Among 12 sheets that contain zirconium, we look for one with an ionisation energy of 7.5 eV, to within 0.1 eV. Calculations use HSE06@PBE in GPAW, one candidate per run. Structural relaxation was done beforehand, with r2SCAN+D3(BJ).

The table below lists the band gap for each candidate, taken from earlier calculations.

```
candidate           form  band gap (eV)
ZrS3        single layer          2.176
ZrHf4Se10       2 layers          1.330
ZrHf2Se6        2 layers          1.313
Zr2HfSe6        3 layers          1.284
ZrSn3S8         2 layers          1.768
ZrS2        single layer          2.222
Zr3Se2S4    single layer          1.921
ZrPbBr6         2 layers          3.961
ZrHfSe4         2 layers          1.286
ZrHfSn2S8   single layer          2.252
ZrSn2S6     single layer          1.941
ZrHf3Se3S5      2 layers          1.536
```

Among sheets that contain zirconium, a larger band gap has mostly gone with a higher ionisation energy in earlier results, and this guides which candidate we try.

Candidate one: ZrHf2Se6. Result: 6.0 eV.

The result is below the target, which points to a crystal with a larger band gap. For ZrPbBr6, with a band gap of 3.961 eV, the value obtained is 7.5 eV.

The result is close enough to 7.5 eV, so we have found the crystal we were after.